This search covers 12 crystals of space group Cm. The target is a bulk modulus of 120 GPa, within 5 GPa, calculated with MACE-MPA-0 in MACE for one candidate at a time.

The mean nearest-neighbour distance of every candidate is known from previous calculations and is tabulated as follows.

\begin{tabular}{lr}
\hline
candidate & mean nearest-neighbour distance (Å) \\
\hline
AlGa2InSe6 & 2.4922 \\
AlIn6As7 & 2.6191 \\
Y2ZrSiO7 & 1.8746 \\
Ga5AsP2N2 & 2.1235 \\
Ga5As4P & 2.4441 \\
YScAsTe & 2.8201 \\
Cu2HgSiTe3Se & 2.5229 \\
Al2Ga2PN3 & 1.9887 \\
Cs2Y2Hg2Se3S3 & 2.7934 \\
Al4B2As5P & 2.2510 \\
Ni7PdSi8 & 2.2976 \\
Ni5Pd3B4 & 2.0718 \\
\hline
\end{tabular}

The choice is guided by earlier results for crystals of space group Cm: in these, a larger mean nearest-neighbour distance mostly accompanies a lower bulk modulus.

For the first candidate, Al4B2As5P, the bulk modulus is found to be 77 GPa.

The result falls short of the target, so the search turns to a smaller mean nearest-neighbour distance. With Al2Ga2PN3, whose mean nearest-neighbour distance is 1.9887 Å, the value is 121 GPa.

This lies within the tolerance of the target, and the crystal is the one looked for. The search ends after two runs.